This page records a search for the biaxial strain in its plane at which the film height of Ge2BiSbS5 (single layer) comes to 12.70 Å, with a tolerance of 0.01 Å. All runs use PBE in the unnamed plane-wave code. Only the settings 0, +0.75, +1.5 and +2.25 % are available for runs.

The first run, at 0 %, gives 12.88 Å.

With the first run at the end of the available range and its result too high, the search can only move one way. Next is +1.5 %, which gives 12.70 Å.

That is within the tolerance, and the search is complete.